# Tuning the mean nearest-neighbour distance of W2SeS3 (single layer) by biaxial strain in its plane

At which biaxial strain in its plane does the mean nearest-neighbour distance of W2SeS3 (single layer) reach 2.452 Å, within 0.001 Å? PBE calculations in GPAW answer this. Runs can be done only at 0, +1, +2 and +4 %.

A first calculation at 0 % yields 2.438 Å. The value so far is too low. Since stretching a crystal usually moves its atoms apart, the next setting is +2 %, which gives 2.452 Å. The result is close enough to 2.452 Å, and the search ends here.